The question for this entry: which of 12 crystals of space group Pmm2 has a transverse speed of sound of 2.464 km/s, within 0.090 km/s? We calculate the transverse speed of sound with MACE-MPA-0 in MACE, one candidate at a time. The following table collects the volume per atom of the candidates from earlier calculations.

| candidate | volume per atom (Å³) |
|---|---|
| RbLaSeO | 33.03 |
| Fe2CoNi | 11.54 |
| ScInN2 | 12.21 |
| ZrHf2NbN4 | 11.69 |
| Zn3CdTe2SeS | 27.33 |
| Be3CdTe3Se | 24.47 |
| NbVCN | 10.21 |
| Ba10Al10InSb | 32.56 |
| In4SbAsN2 | 22.96 |
| AlInSbP | 27.62 |
| Ti2TaCo8Ni | 11.88 |
| FeCo2Ni4Au | 12.03 |

Earlier results for crystals of space group Pmm2 show that those with a larger volume per atom mostly have a lower transverse speed of sound. We use this to guide the choice among the candidates.

We begin with ScInN2 and obtain 4.056 km/s. To bring the value down we choose a larger volume per atom: AlInSbP has 27.62 Å³ and gives 2.420 km/s. That meets the target of 2.464 km/s within the tolerance, and the search stops here.